Using PBE in VASP 6.6.1, I looked for the thickness of a film with (0001) faces at which the mean nearest-neighbour distance of Tc (hcp) equals 2.5431 Å to within 0.0040 Å. I could only run the calculations at 4.4, 8.8, 13.2 and 17.6 Å, so the answer has to come from those settings.

My first run, at 8.8 Å, gives 2.5873 Å.

Since the value is too high and one run cannot show the direction, I added a run at 4.4 Å. It gives 2.5411 Å.

This falls within the tolerance, and I stopped there.